**Density of ZrHfN2 (P-6m2) as a function of biaxial strain in the (0001) plane**

The workflow varies the biaxial strain in the (0001) plane for ZrHfN2 (P-6m2). It stops when the calculated density is within 0.040 g/cm³ of 10.117 g/cm³. All runs use PBE in VASP. Runs are possible only at the following settings: -1.5, 0, +1.5 and +3 %.

The starting setting is +3 %. The calculated value there is 9.900 g/cm³. The current value is too low. It is known that stretching a crystal usually lowers its density. The search therefore moves to +1.5 %, which gives 10.137 g/cm³. The result is close enough to the target. The search finishes after two runs. Interpolation gives about +1.63 % as the setting for exactly 10.117 g/cm³.